The task is to find the pressure that brings the lattice parameter a of MgCu2SnS4 (P-3m1) to 3.76 Å. A deviation of up to 0.01 Å is accepted. We use AM05 in VASP. The available settings are 0, 2, 4 and 6 GPa. No others can be used.

A first run at 0 GPa gives 3.86 Å. The current result is too high. Because pressure usually shortens the lattice parameters, the search turned to 4 GPa, which gave 3.69 Å. A straight line through the last two runs reaches the target at about 2.4 GPa. The nearest available setting is 2 GPa. It gives 3.76 Å. This meets the target of 3.76 Å within the tolerance. The search ends after three runs.